Problem: find a crystal among 16 crystals that contain bismuth with an effective electron mass of 0.25 mₑ, within 0.02 mₑ. Method: calculate the effective electron mass with PBE+D3(BJ) in VASP 6.6.1, candidate by candidate. The table below lists the band gap of every candidate, taken from earlier calculations.

```
candidate     structure  band gap (eV)
Bi2Te2Se            R3m          0.371
Hg3Bi2S2Cl8        C2/m          2.950
BiBrO            P4/nmm          2.166
BiSbSe2I2        P2_1/m          1.251
Bi3SbTe3Se3          Pm          0.345
Cd2Bi2BrClO4         Pm          2.769
Bi4S3O3              C2          0.601
Bi3SbS4Br4           Pm          1.750
Bi2IBrO2           P4mm          1.592
Bi2Se2ICl        Pmn2_1          1.407
Bi2Sb2TeS5           Cm          0.314
Bi2Se3             Pnma          0.871
BiSbTeS2           P2/m          0.805
HgBiO2             C2/m          1.127
Bi2SeSCl2        Pmc2_1          1.701
BiSbBr6              C2          2.285
```

The choice is guided by earlier results for crystals that contain bismuth, in which a larger band gap mostly comes with a larger effective electron mass.

1. For the first candidate, Bi2Te2Se, the calculation gives 0.10 mₑ.
2. The result is below the target. We therefore turn to a crystal with a larger band gap, namely BiSbTeS2 (0.805 eV), and obtain 0.21 mₑ.
3. A straight line through the last two results puts the target at a band gap of about 0.963 eV. Among the remaining candidates, Bi2Se3 comes nearest, with 0.871 eV, and gives 0.26 mₑ.

Its value matches the target of 0.25 mₑ within the tolerance, and the search stops after three runs.